The question for Ni5S8 (C2/m) is which biaxial strain in the (001) plane gives a strain normal to the plane of −0.66 % within 0.10 %. Runs with PBE in VASP settle it. We can run the calculation at -2, -1, +1 and +2 %, but not at any other setting.

The search begins at −2 %, which gives 1.34 %. The current result is too high, and a crystal that is stretched in a plane usually gets thinner across it. The search accordingly continues with −1 % and obtains 0.66 %. A straight line through the last two runs reaches the target at about +0.9 %. The nearest available setting is +1 %, which gives −0.64 %. With this, the target is met and the search is complete.